Goal: among 10 sheets that contain hafnium, find one with an ionisation energy of 6.9 eV (tolerance 0.1 eV). Each candidate is calculated separately in GPAW at the PBE0@PBE level. Geometries come from an earlier relaxation with r2SCAN+D3(BJ).

Earlier calculations give the band gap of each candidate:

| candidate | form | band gap (eV) |
|---|---|---|
| HfS2 | 4 layers | 2.8 |
| Hf2Se3S | single layer | 2.1 |
| HfS3 | 3 layers | 2.7 |
| HfSe2 | single layer | 2.1 |
| ZrHf4Se10 | single layer | 2.1 |
| HfSeS | single layer | 2.3 |
| Hf3Se5S | single layer | 2.2 |
| Zr2Hf3SeS9 | single layer | 2.7 |
| ZrHf3Se8 | single layer | 2.0 |
| Hf2SeS3 | 2 layers | 2.4 |

Choice of candidate uses a trend from earlier results: among sheets that contain hafnium, those with a larger band gap mostly have a higher ionisation energy. Starting with Hf3Se5S, the ionisation energy comes out at 6.5 eV. The result is below target. Next comes HfS3, whose band gap is larger at 2.7 eV, and it gives 6.8 eV. Close enough to 6.9 eV, so this crystal is the answer. Stopped after two runs.